A target volume per atom among crystals that contain indium

Which of 13 crystals that contain indium has a volume per atom of 22.42 Å³, within 0.60 Å³? Calculations with HSE06 in the unnamed plane-wave code are run for one candidate at a time. The table below lists the candidates together with their mean atomic mass, which is already known.

\begin{tabular}{lrr}
\hline
candidate & structure & mean atomic mass (u) \\
\hline
Al2InFe3Co6 & Immm & 57.49 \\
In2CuAu2Sb & R3m & 134.81 \\
InBiO3 & R3c & 74.36 \\
InAg & Pmma & 111.34 \\
NbInO4 & P2/c & 45.29 \\
InP & wurtzite & 72.90 \\
In7Au4Pd & P-43m & 141.50 \\
Ga3In5Sb8 & I-4m2 & 109.83 \\
AlGaIn2S4 & I-42m & 56.82 \\
Ba2GaIn3O8 & P3 & 58.35 \\
Zn3In3AsP2Te3 & Cm & 88.36 \\
InAg6Sn & P-6m2 & 110.09 \\
AlInCu2O4 & P2/m & 41.61 \\
\hline
\end{tabular}

Earlier results for crystals that contain indium show that a higher mean atomic mass mostly goes with a larger volume per atom. This trend guides the choice of candidates. First, Ba2GaIn3O8 is examined. Its volume per atom is 18.53 Å³. The result is below the target. Moving to a higher mean atomic mass leads to InBiO3, whose mean atomic mass is 74.36 u. The calculation gives 14.64 Å³. The result for InBiO3 moved away from the target, against the rule of thumb. The mean atomic mass is therefore not all that counts. The search goes on. Since the result is too low, a candidate with a higher mean atomic mass is chosen. InAg has a mean atomic mass of 111.34 u and gives 20.68 Å³. The value falls short of the target, so the search moves to a higher mean atomic mass. The next candidate, In2CuAu2Sb, has 134.81 u. It yields 22.40 Å³. It meets the target of 22.42 Å³ within the tolerance. The search ends after four runs.